## Screening crystals that contain barium for a wanted formation energy

This search covers 9 crystals that contain barium and looks for a formation energy of -3.114 eV/atom within 0.100 eV/atom, using r2SCAN as implemented in VASP for one candidate after another.

From earlier calculations we already know the mean nearest-neighbour distance of every candidate. Here they are:

| candidate | structure | mean nearest-neighbour distance (Å) |
|---|---|---|
| Ba3Ni | Cmmm | 3.0697 |
| BaHf2PbO6 | Pmm2 | 2.1877 |
| BaCuO2 | Cmmm | 2.1517 |
| BaPbS2 | P2_1/c | 2.8542 |
| Ba2SrTi3O9 | Cm | 2.0675 |
| BaAg5 | P6/mmm | 2.9292 |
| BaCaPd4P4 | I4/mmm | 2.5769 |
| Ba2TiTaO6 | P4/mmm | 2.1731 |
| BaSO4 | Cmcm | 1.6821 |

A useful guide for crystals that contain barium: in earlier results, a larger mean nearest-neighbour distance mostly came with a higher formation energy. We choose candidates with this in mind.

Our first calculation is for Ba2TiTaO6: -3.358 eV/atom.

To bring the value up we choose a larger mean nearest-neighbour distance: BaHf2PbO6 has 2.1877 Å and gives -3.285 eV/atom.

Since we fell short, we look for a larger mean nearest-neighbour distance. BaCaPd4P4, at 2.5769 Å, gives -0.830 eV/atom.

This search ended without a match. Going by the results so far and the rule that guided the search, the crystal we want should have a mean nearest-neighbour distance between 2.1877 Å and 2.5769 Å, but none of the candidates we have not yet tried falls in that range. The closest we came was BaHf2PbO6, at -3.285 eV/atom.